## Steering AlAs (zinc blende) towards a target ionisation energy through the thickness of a film with (110) faces

Our target is an ionisation energy of 5.318 eV for AlAs (zinc blende), within 0.003 eV, and the setting to vary is the thickness of a film with (110) faces. Each run is a PBE calculation in VASP. The choice is limited, as the calculations can be carried out only at 4.1, 8.1, 12.2 and 16.2 Å.

A first calculation at 12.2 Å comes out at 5.325 eV.

That is too high, and a single run does not show which way to go, so a second is made at 8.1 Å. It gives 5.364 eV.

That moved away from the target, so we turn round and try 16.2 Å on the other side, which gives 5.317 eV.

That is within the tolerance, so the search stops here.